Tuning the lattice parameter c of Ru (hcp) by pressure

Goal: find the pressure that brings the lattice parameter c of Ru (hcp) to 4.2283 Å within 0.0010 Å, using PBEsol calculations in VASP. I can run the calculation at 0, 2, 4 and 6 GPa and at no other setting.

My first setting was 0 GPa, which gives 4.2425 Å. Status: the value is too high. From physics, pressure usually shortens the lattice parameters. I therefore ran 4 GPa next, which returned 4.2282 Å. That is within tolerance, so I stopped there.